Among 11 crystals of four elements, the search is for a crystal with a formation energy of −1.8716 eV/atom, allowing 0.0700 eV/atom. Each candidate's formation energy is computed in turn with PBEsol in VASP. Previous calculations have established the mean nearest-neighbour distance of all the candidates, which are summarised in the table below.

<table>
<tr><th>candidate</th><th>structure</th><th>mean nearest-neighbour distance (Å)</th></tr>
<tr><td>CoIr5Si2Ge</td><td>Pm</td><td>2.36</td></tr>
<tr><td>Sr2LaNbO6</td><td>Fm-3m</td><td>2.22</td></tr>
<tr><td>Zn2CdSe2S</td><td>I-4m2</td><td>2.43</td></tr>
<tr><td>GaIn3Sb3As</td><td>Aem2</td><td>2.64</td></tr>
<tr><td>GaInTe2H2</td><td>Pmm2</td><td>2.27</td></tr>
<tr><td>Ca4SbPO</td><td>Cmcm</td><td>2.60</td></tr>
<tr><td>ScGaIn2As4</td><td>P3m1</td><td>2.56</td></tr>
<tr><td>Zr2HfMoN4</td><td>Pmm2</td><td>2.20</td></tr>
<tr><td>SrGe2PbO6</td><td>R-3m</td><td>2.07</td></tr>
<tr><td>NaGaGe2O6</td><td>C2/c</td><td>1.83</td></tr>
<tr><td>Sc2AlInN4</td><td>P2/m</td><td>2.17</td></tr>
</table>

Earlier results for crystals of four elements show that those with a larger mean nearest-neighbour distance mostly also have a higher formation energy, and this guides the choice among the candidates.

For ScGaIn2As4, the first crystal examined, the result is −0.3406 eV/atom.

The last result lies above the target, which points to a crystal with a smaller mean nearest-neighbour distance. Sc2AlInN4, at 2.17 Å, produces −1.2538 eV/atom.

A linear estimate from the last two results gives a mean nearest-neighbour distance of about 1.91 Å. NaGaGe2O6 is nearest among those left. Its mean nearest-neighbour distance is 1.83 Å, and it gives −1.8635 eV/atom.

The result identifies this crystal as the one sought, which concludes the search.